**Screening crystals that contain gallium by bulk modulus**

Among 17 crystals that contain gallium, I looked for one with a bulk modulus of 170.69 GPa, within 6.00 GPa. I calculated the bulk modulus with MACE-MPA-0+D3(BJ) in MACE, one candidate at a time.

Each candidate's formation energy is known from earlier calculations and is given in the following table.

```
candidate      structure  formation energy (eV/atom)
Ga4Se3S               Cm                      −0.629
Al3Ga2InAs2P4         P1                      −0.410
AlGa3In2N6            Cm                      −0.565
Ga3In3Sb4As2          Cm                      −0.108
Ba2TaGaN4           P4mm                      −0.940
GaInTe2              R3m                      −0.306
GaIn5As5P             Pm                      −0.197
AlGa4As5           I-4m2                      −0.342
Ga3InS4               Cm                      −0.680
GaTlCu2S4            I-4                      −0.467
Zn2AlGa2InO8          Cm                      −2.077
ScAlGa2N4          P-42m                      −1.061
Al3Ga3P5N             Cm                      −0.462
Ga3Te2Se              Cm                      −0.386
LuGa3O6               R3                      −2.501
GaCuS2              R-3m                      −0.449
GaInS2              P3m1                      −0.643
```

Earlier results show that, among crystals that contain gallium, a higher formation energy mostly goes with a lower bulk modulus. This guided which candidate I tried next. I started with GaTlCu2S4, whose bulk modulus came out as 72.43 GPa. To bring the value up, I turned to a crystal with a lower formation energy. That was Zn2AlGa2InO8, at −2.077 eV/atom, which gave 171.52 GPa. The value is close enough to 170.69 GPa, so this crystal is the one I wanted, found after two runs.